The task is to find the strain along [110] under uniaxial stress at which ZnIn2O4 (spinel) has a volume per atom of 12.679 Å³, within 0.009 Å³, using PBEsol in VASP. Calculations are available only at the following settings: -2, -1, 0, +1 and +2 %.

The first run, at 0 %, gives 12.732 Å³. It is known that stretching a crystal usually gives it more volume. As the value is too high, the search moves to -2 % and obtains 12.637 Å³. By a linear estimate, the target lies at about -1.1 %. The next run uses the nearest available setting, -1 %, and gives 12.684 Å³. The value falls inside the tolerance around the target, 12.679 Å³, and the search ends.